A target maximum gap near the Fermi level among point defects in crystals that contain cobalt

Which of 15 point defects in crystals that contain cobalt has a maximum gap near the Fermi level of 0.30 eV, within 0.03 eV? Candidates are calculated one at a time with PBEsol using VASP.

Previously calculated values of the distance to the site's neighbours are shown below. Each row is one candidate.

| candidate | crystal structure | defect | mean distance to neighbours (Å) |
|---|---|---|---|
| MgCo2S4 | spinel | As-doped, cell of 28 atoms | 2.39 |
| NaCoCl3 | Cmcm | Ca-doped, cell of 30 atoms | 2.86 |
| ZrCoSb | half-Heusler | Sn-doped, cell of 24 atoms | 2.64 |
| VCoNiSi3 | R3m | Ti-doped, cell of 24 atoms | 2.36 |
| HfCoBi | half-Heusler | Ni-doped, cell of 24 atoms | 2.67 |
| Na3In2CoO6 | C2/m | 16.7% N | 1.82 |
| Hf2CoAuSn2 | R3m | Fe-doped, cell of 24 atoms | 2.61 |
| Hf4CoIr3Sb4 | P-43m | Te-doped, cell of 24 atoms | 2.95 |
| ZrCoBi | half-Heusler | 25% Fe | 2.67 |
| NaCoF4 | Cmmm | 12.5% O | 1.62 |
| ZnCoO3 | R-3 | Mg-doped, cell of 40 atoms | 2.01 |
| CoSbS | P2_13 | N-doped, cell of 24 atoms | 2.17 |
| CoAgO2 | P6_3/mmc | Mg-doped, cell of 32 atoms | 2.01 |
| Nb4Co4Sn3Pb | P-43m | Al-doped, cell of 24 atoms | 2.50 |
| NbCoPb | half-Heusler | W-doped, cell of 24 atoms | 2.54 |

Among point defects in crystals that contain cobalt, a larger distance to the site's neighbours usually goes with a larger maximum gap near the Fermi level. The search uses this to pick the next candidate.

The first crystal tried is W-doped NbCoPb, with a maximum gap near the Fermi level of 0.92 eV. The result is above the target. The next candidate should have a smaller distance to the site's neighbours. That is Na3In2CoO6 with 16.7% N, at 1.82 Å, which gives 0.32 eV. The result is within the tolerance of the target. This crystal is the answer, found after two runs.